To find the biaxial strain in the (111) plane that gives C (diamond) a volume per atom of 5.510 Å³ within 0.010 Å³, I ran a series of r2SCAN+D3(BJ) calculations with VASP 6.6.1. I could run the calculations only at the following settings: -1, -0.5, 0, +0.5 and +1 %.

At 0 %, the first calculation yielded 5.619 Å³. The last result was too high, and because stretching a crystal usually gives it more volume, the following run used -0.5 %. It returned 5.566 Å³. From a straight line through the previous two runs, I estimated about -1.03 %. The nearest setting available was -1 %, where the value came out as 5.512 Å³. The target is met at -1 %, with 5.512 Å³.